# Adjusting biaxial strain in the (001) plane to reach a target mean nearest-neighbour distance in CrCo2Pd3O6 (C2/m)

Calculations at the PBEsol level in the unnamed code are used here to find at which biaxial strain in the (001) plane the mean nearest-neighbour distance of CrCo2Pd3O6 (C2/m) equals 1.9230 Å, within 0.0006 Å. The available settings are -1.5, -0.75, 0, +0.75 and +1.5 %, and runs at settings in between are not possible.

Starting at -0.75 %, the calculation gives 1.9183 Å. At present the value is too low. Physics tells us that stretching a crystal usually moves its atoms apart, so +0.75 % comes next. Its result is 1.9245 Å.

The results at -0.75 % and +0.75 % lie on either side of the target. A run at 0 %, between them, gives 1.9213 Å. No available setting gives a result within the tolerance. The target 1.9230 Å falls between the results for 0 % and +0.75 %, two neighbours, and +0.75 % comes closest at 1.9245 Å. Interpolating in a straight line gives about +0.40 %.

For reference, all runs carried out so far are collected here in the order they were made.

<table>
<tr><th>strain (%)</th><th>mean nearest-neighbour distance (Å)</th></tr>
<tr><td>-0.75</td><td>1.9183</td></tr>
<tr><td>0.75</td><td>1.9245</td></tr>
<tr><td>0</td><td>1.9213</td></tr>
</table>